At what pressure does the volume per atom of ZnO (wurtzite) reach 11.02 Å³, to within 0.04 Å³? We answer this with calculations using PET-OMAD-S in UPET 0.3.1. Only the settings 0, 4, 8 and 12 GPa are open to calculation, and no values in between can be tried.

Starting at 0 GPa, we find 11.81 Å³. So far the value is too high. Physics gives a clear hint here: pressure lowers the volume per atom. Following that hint, we move to 8 GPa and obtain 11.23 Å³. The last two points, joined by a straight line, reach the target at about 10.9 GPa. At 12 GPa, the nearest setting, the result is 11.00 Å³. The search is finished, since this value is close enough to 11.02 Å³. It took three runs.